Objective: identify which of 10 crystals that contain gallium has an effective hole mass of 0.464 mₑ, within 0.020 mₑ. The effective hole mass is calculated with r2SCAN in the unnamed code, one candidate at a time.

Band gap for each candidate, from earlier calculations:

| candidate | band gap (eV) |
|---|---|
| Li2GaInS4 (I-4) | 3.099 |
| AlGaAu2S4 (I-4) | 0.837 |
| ScGa2InO6 (P1) | 2.847 |
| Ga6As5P (P3m1) | 1.049 |
| Ga4Te2Se3S (Cm) | 2.080 |
| Al3Ga2InAs5P (Cm) | 1.221 |
| Al2GaInN4 (P-4m2) | 2.187 |
| Ga3In2N5 (I-4m2) | 0.862 |
| AlGa3Hg2Se4 (Cm) | 1.779 |
| AlGaIn2Sb3As (Cm) | 0.396 |

Guide for crystals that contain gallium: a larger band gap mostly means a larger effective hole mass, according to earlier results.

The search starts with Al2GaInN4, which gives 0.518 mₑ.

Since the value exceeds the target, Ga4Te2Se3S is chosen next for its smaller band gap of 2.080 eV. Result: 0.508 mₑ.

To bring the value down, a crystal with a smaller band gap is taken: Al3Ga2InAs5P, at 1.221 eV. Its result is 0.258 mₑ.

Joining the last two results by a straight line gives a band gap of roughly 1.929 eV for the target. The closest candidate left is AlGa3Hg2Se4, with 1.779 eV. It gives 0.445 mₑ.

This is the crystal sought, and the search ends.